Runs at different values of the biaxial strain in the (100) plane were performed with SevenNet-0 in SevenNet in order to bring the strain normal to the plane of Sr3HfTi2O9 (P4/mmm) to −0.3 %, within 0.1 %. The settings accessible to the calculations are restricted to -1, -0.5, +0.5 and +1 %.

Starting at −0.5 %, the calculation yields 0.3 %. Because a crystal that is stretched in a plane usually gets thinner across it, and the current value is too high, the search was moved to +1 %. There, −0.6 % was obtained. The last two runs define a straight line that meets the target near +0.50 %. The closest setting that can be used is +0.5 %, which gives −0.3 %. The result therefore agrees with the target of −0.3 % within the tolerance, so no further runs were made. In total, three runs were required.

A complete list of the runs, arranged in the sequence in which they were carried out, is given in the table below.

<table>
<tr><th>strain (%)</th><th>normal strain (%)</th></tr>
<tr><td>−0.5</td><td>0.3</td></tr>
<tr><td>1</td><td>−0.6</td></tr>
<tr><td>0.5</td><td>−0.3</td></tr>
</table>